# Search over biaxial strain in the (001) plane for a target mean nearest-neighbour distance of Si2GeC (P-4m2)

To find the biaxial strain in the (001) plane giving Si2GeC (P-4m2) a mean nearest-neighbour distance of 2.135 Å (tolerance 0.002 Å), a series of GFN1-xTB calculations was run in tblite 0.8.0. Calculations are available only at the following settings: -2, -1, 0, +1 and +2 %.

The search starts at +2 %, with a result of 2.145 Å. Given that the present value is too high and that stretching a crystal usually moves its atoms apart, the appropriate next setting is 0 %. It gives 2.125 Å.

A linear estimate from the last two points puts the target near +1.0 %. The run at +1 %, the closest available setting, gives 2.135 Å. This is within the tolerance, and the search ends.